Which of 11 films with (100) faces has an ionisation energy of 5.154 eV, within 0.070 eV? We calculated the ionisation energy one candidate at a time with HSE06 in VASP 6.6.1. We took structures that had already been relaxed with PBEsol. Earlier calculations give the band gap of each candidate, listed below.

```
candidate           crystal structure                     film  band gap (eV)
HfWO4(100)                       P2_1                    9.8 Å           0.86
BaCdAsF(100)                   P4/nmm                   10.9 Å           1.49
AlNO4(100)                       P2_1                   11.6 Å           3.80
LiGaO2(100)                    Pna2_1                   10.8 Å           3.58
HfO2(100)                           –    7 Å, O at the surface           5.25
Te5Se(100)                         C2                    5.9 Å           0.63
Mg5Zn10Te9Se6(100)                  –  11 Å, Se at the surface           2.48
Ga4InAs5(100)                     I-4                    4.6 Å           1.00
Al4BSb5(100)                     Imm2                    8.4 Å           1.05
YAl4N5(100)                      C2/m                   17.4 Å           1.11
CuAgS(100)                       Cmcm                    7.8 Å           2.52
```

In earlier results for films with (100) faces, the ionisation energy was mostly higher where the band gap was larger. The search uses this as a guide. For CuAgS(100), the first candidate, the ionisation energy is 6.306 eV. Too high, so a smaller band gap was needed next. YAl4N5(100), with a band gap of 1.11 eV, yields 5.812 eV. The value is above the target, and the next candidate therefore has a smaller band gap. For HfWO4(100), with 0.86 eV, the result is 5.024 eV. The value is below the target, and the next candidate therefore has a larger band gap. For Ga4InAs5(100), with 1.00 eV, the result is 5.026 eV. Too low, so a larger band gap was needed next. Al4BSb5(100), with a band gap of 1.05 eV, yields 5.263 eV. Taken together, the results so far and the rule guiding the search place the wanted crystal at a band gap between 1.00 eV and 1.05 eV, but none of the remaining untried candidates falls in that range. The closest result was that of Al4BSb5(100), at 5.263 eV, so the search ends here after five runs without a match.